An elastic constant C44 of 128.59 GPa, within 4.00 GPa, is the target. The 11 candidates are crystals of four elements, and each is calculated individually with PET-OMat-S in UPET.

Earlier calculations provide the volume per atom of the candidates. The following table summarises them.

| candidate | volume per atom (Å³) |
|---|---|
| Sc2Fe3Ru3C2 (P-4m2) | 12.5 |
| NaAsTeSe (P3m1) | 34.7 |
| AlB4P4N (R3m) | 11.7 |
| Mg6Zn2AlN (P4/mmm) | 21.6 |
| Ta2Nb2CrN5 (P-6m2) | 10.6 |
| Y2Ni2BiSb (R3m) | 22.1 |
| ZnAlSbS (R3m) | 25.4 |
| Zn3Cd2TeS4 (R3m) | 24.2 |
| CdGe2SnP4 (I-4) | 24.2 |
| LiScAuSn (F-43m) | 18.9 |
| ScAl2Ga3N6 (P31m) | 11.8 |

Within crystals of four elements, earlier results show a trend. Those whose volume per atom is larger mostly have an elastic constant C44 that is lower. This trend guides which candidate is taken next.

The first calculation is for Sc2Fe3Ru3C2. It yields an elastic constant C44 of 80.36 GPa. A result that is too low calls for a smaller volume per atom. The candidate Ta2Nb2CrN5 has 10.6 Å³. It yields 130.76 GPa. This value is within the tolerance. The search thus ends after two runs with this crystal.